Dependence of the volume per atom of CuBiSeO (P4/nmm) on pressure

At which pressure does the volume per atom of CuBiSeO (P4/nmm) come to 16.96 Å³, within 0.10 Å³? The question is addressed by calculations with PBE, carried out in VASP 6.6.1. Because the runs were restricted to 0, 4, 8 and 16 GPa, intermediate settings are not considered here.

The search begins at 0 GPa, where the result is 17.79 Å³.

Given that pressure lowers the volume per atom, and that the present value is too high, the setting 4 GPa follows. Its result is 16.97 Å³.

With this value inside the tolerance, no further runs are needed.